Here we search 12 crystals that contain beryllium for a formation energy of -0.4203 eV/atom, to within 0.0600 eV/atom. Each candidate is calculated in turn with PBEsol, using Quantum ESPRESSO. Here is the mean nearest-neighbour distance for each candidate, taken from earlier calculations.

| candidate | structure | mean nearest-neighbour distance (Å) |
|---|---|---|
| Mg3Be | P6_3/mmc | 2.87 |
| BeHgS2 | R3m | 2.19 |
| BeTe | rock salt | 2.65 |
| Be4Te3Se | P-4m2 | 2.36 |
| Be2Cd2TeSe3 | P3m1 | 2.38 |
| BeSiN2 | I-42d | 1.75 |
| Zn3BeSeS3 | R3m | 2.25 |
| BeFeCo2 | Heusler | 2.33 |
| ZnBeHg2Te4 | Pmm2 | 2.59 |
| ZnBePbSe3 | P3m1 | 2.41 |
| LaScBe2O5 | Cc | 1.74 |
| MgBeSe2 | P3m1 | 2.31 |

The choice is guided by a trend seen earlier for crystals that contain beryllium: those with a larger mean nearest-neighbour distance tend to have a higher formation energy.

We start with LaScBe2O5. Its formation energy comes out at -3.1470 eV/atom.

That is too low, so a crystal with a larger mean nearest-neighbour distance is next: BeTe, whose mean nearest-neighbour distance is 2.65 Å. It gives 0.0967 eV/atom.

Above target. Next is ZnBePbSe3, chosen for its smaller mean nearest-neighbour distance (2.41 Å), and it gives -0.4787 eV/atom.

That is a match, which ends the search after three runs.